Which of 11 crystals that contain gallium has a bulk modulus of 53.78 GPa, within 1.00 GPa? We calculated the bulk modulus for one candidate at a time with PBEsol in VASP. From earlier calculations, the candidates have the following formation energies:

| candidate | structure | formation energy (eV/atom) |
|---|---|---|
| AlGa2In3Sb6 | P31m | −0.06 |
| Al2Ga2InAs5 | I-4m2 | −0.32 |
| Al3Ga2As3P2 | Imm2 | −0.42 |
| GaIn2Sb3 | I-4m2 | −0.07 |
| Ga4InSb4P | I-4 | −0.14 |
| GaHgSbTe | R3m | −0.13 |
| Al2GaSb3 | P3m1 | −0.11 |
| AlGaO3 | R-3 | −2.55 |
| SrGa2H2 | P-3m1 | −0.47 |
| GaIn3P4 | Pmm2 | −0.24 |
| GaIn4As5 | R3m | −0.20 |

Among earlier results for crystals that contain gallium, those with a higher formation energy mostly have a lower bulk modulus, which guides the choice here.

1. First up is Al2Ga2InAs5: its bulk modulus comes out at 67.44 GPa.
2. Too high. A higher formation energy should help, so Ga4InSb4P (−0.14 eV/atom) comes next, giving 54.41 GPa.

So this is the one, and the search is complete after two runs.